At which pressure does the mean nearest-neighbour distance of CdPbS2 (P3m1) come to 2.587 Å, within 0.002 Å? I answered this with PBEsol calculations in VASP. The available settings are 0, 0.5, 1 and 2 GPa. No runs are possible between or beyond these values.

At 0 GPa, the first run gave 2.595 Å.

The value so far is too high. Since pressure usually brings the atoms closer together, I moved to 1 GPa, which gave 2.578 Å.

Drawing a straight line through the last two results, I expected the target near 0.47 GPa. The closest setting I could use was 0.5 GPa, which gave 2.586 Å.

Since this lies within the tolerance, no further runs were needed. The search took three runs in total.